Band gap of ZnCdSn2O6 (R3) as a function of biaxial strain in the (0001) plane, and where it meets the target

The task was to find, by calculation with PBE0@PBE in GPAW, the biaxial strain in the (0001) plane at which ZnCdSn2O6 (R3) has a band gap of 3.691 eV within 0.009 eV. Before these calculations, the structures had been relaxed with PBEsol. Keep in mind that we can run it at -0.5, 0, +0.5 and +1 %, and at no other setting.

The first run was at 0 %, with a result of 3.637 eV. That is too low, and from one run alone it isn't clear which way to go, so the second run was at -0.5 %. It gave 3.696 eV. That meets the target within the tolerance, so there was no need to go further. In all, the search used two runs. An interpolation between the runs suggests that exactly 3.691 eV would be reached near -0.458 %.